Searching over the strain along [001] under uniaxial stress to reach a target uniaxial stress for In2BSb3 (Imm2)

We searched for the strain along [001] under uniaxial stress at which In2BSb3 (Imm2) had a uniaxial stress of −1.4 GPa, allowing a deviation of 0.1 GPa. All runs used PET-MAD-S 1.6 in UPET. We could only run calculations at -2.4, -1.2, +1.2 and +2.4 %, so we limited the search to these settings.

We started at +2.4 % and got 1.5 GPa. At this point the value was too high. We knew that more stretching needs more tensile stress, so we chose −1.2 % as the next setting, on the side that this pointed to. It gave −0.7 GPa. Using a linear estimate from the last two runs, we expected the target at about −2.3 %. The run at −2.4 %, the nearest available setting, gave −1.4 GPa. That result fell within the tolerance of the target, and we ended the search after three runs.